# Choosing among crystals of space group R-3m that contain oxygen to match a set minimum direct gap

The aim is to find a crystal among 13 crystals of space group R-3m that contain oxygen whose minimum direct gap is 2.14 eV, accurate to 0.10 eV. Candidates are run one at a time with PBE in GPAW 26.7.0. Earlier calculations provide the formation energy for every candidate, shown here.

```
candidate	formation energy (eV/atom)
InOF	-1.898
Ba3Nb2O8	-2.922
Al2Tl2SO3	-1.723
BaNb2P2O11	-2.611
BaNb2V2O11	-2.663
Ca2TeO	-1.958
Ba2HgB2O6	-2.238
YOF	-3.887
NaCoO2	-1.292
KAsO2	-1.015
CsBiO2	-1.163
K2Al2SO3	-2.145
Na2Sn2O3	-1.347
```

In earlier work on crystals of space group R-3m that contain oxygen, the minimum direct gap has generally been smaller where the formation energy is higher, so we pick candidates with that in mind.

Starting with Ba3Nb2O8, the result is 4.66 eV. Too high, then, so we look for a higher formation energy and pick Na2Sn2O3 (-1.347 eV/atom). The result is 1.54 eV. The linear estimate from the last two results is a formation energy of about -1.650 eV/atom. The closest remaining candidate is Al2Tl2SO3, at -1.723 eV/atom, which gives 1.88 eV. From a straight line through the last two results, the formation energy we want is about -2.011 eV/atom. The nearest remaining candidate is Ca2TeO (-1.958 eV/atom), giving 0.67 eV. The result for Ca2TeO has moved away from the target, against the rule of thumb, so the formation energy is clearly not all that counts. The search continues. Since the value is too low, a crystal with a lower formation energy comes next. That is BaNb2V2O11, at -2.663 eV/atom, and it yields 2.15 eV. That matches the target of 2.14 eV, and the search stops after five runs.